This search looks for a crystal with a phonon-limited resistivity at 300 K of 19.31 μΩ cm, within 1.00 μΩ cm, among 15 crystals that contain tantalum. The phonon-limited resistivity at 300 K is calculated with r2SCAN in the unnamed code, one candidate at a time. Earlier calculations give the Drude plasma energy for every candidate. They are listed below.

| candidate | Drude plasma energy (eV) |
|---|---|
| TaRu3 (Cu3Au type) | 7.973 |
| Ta3NbN2 (P3m1) | 6.074 |
| TiTaN (P4/nmm) | 3.679 |
| HfTaSi (Fmmm) | 4.027 |
| TaAl2Cu (P4/mmm) | 5.114 |
| TaWSi4 (P4/mmm) | 3.938 |
| TaRuGe (P-6m2) | 5.808 |
| Ta2WMo3 (P4/mmm) | 7.043 |
| BaTaO3 (cubic perovskite) | 4.876 |
| TaW2CN2 (Cm) | 4.520 |
| ZrTaV2Ge2 (P4mm) | 3.427 |
| TaW2Mo (Heusler) | 7.180 |
| HfTa3Si2 (Fmm2) | 3.878 |
| Ta5Mo (Cmmm) | 6.759 |
| TaNbMo2 (Heusler) | 8.093 |

Among crystals that contain tantalum, a higher Drude plasma energy mostly goes with a lower phonon-limited resistivity at 300 K. The search uses this to choose the next candidate. The search starts with TaRu3. The result is 12.71 μΩ cm. This result is too low. The next candidate therefore has a lower Drude plasma energy. It is Ta5Mo, with a Drude plasma energy of 6.759 eV. Its result is 18.78 μΩ cm. Its result matches the target of 19.31 μΩ cm within the tolerance. This crystal is the one sought.